Finding the pressure that gives ZrHfIn2Si2 (P-3m1) a target mean nearest-neighbour distance

The question is at which pressure the mean nearest-neighbour distance of ZrHfIn2Si2 (P-3m1) reaches 2.804 Å, within 0.003 Å. I approached it with PBE calculations in VASP. No settings other than 0, 2, 4, 6 and 8 GPa can be used for the runs.

At 0 GPa, the calculation gives 2.824 Å. At this point the result is too high. It is known that pressure usually brings the atoms closer together, so the search moves to 4 GPa. This gives 2.789 Å. Linearly, the target would be reached at about 2.3 GPa. The nearest setting available is 2 GPa, and it yields 2.806 Å. With the result inside the tolerance, the search stops at this point.